Calculations with LDA in VASP 6.6.1 are used to find at which pressure the Fermi velocity of AgAuSb2 (Cmmm) equals 12.29 ×10⁵ m/s, within 0.01 ×10⁵ m/s. Calculations are available only at 0, 1.5, 3 and 4.5 GPa.

At 0 GPa, the first calculation gives 12.14 ×10⁵ m/s. At the first setting, which lies at the edge of the range, the value was too low. The search continues on the only side left, with 3 GPa, and the result is 12.29 ×10⁵ m/s. The target is reached within the tolerance, and the search finishes here.